Suppose we need YSc4N5 (C2/m) with a volume per atom of 11.985 Å³, within 0.040 Å³. Which biaxial strain in the (001) plane achieves this? Calculations with PBEsol in VASP 6.6.1 will tell. Calculations are available only at the following settings: -2, -1, 0, +1 and +2 %.

The first run, at 0 %, gives 11.826 Å³.

So far the result is too low. We know that stretching a crystal usually gives it more volume. Following that, the next run uses +2 % and yields 12.188 Å³.

Next, a straight line through the two latest points suggests about +0.9 %. The nearest available choice, +1 %, yields 12.007 Å³.

That value lies close enough to the target of 11.985 Å³, and the search stops after three runs.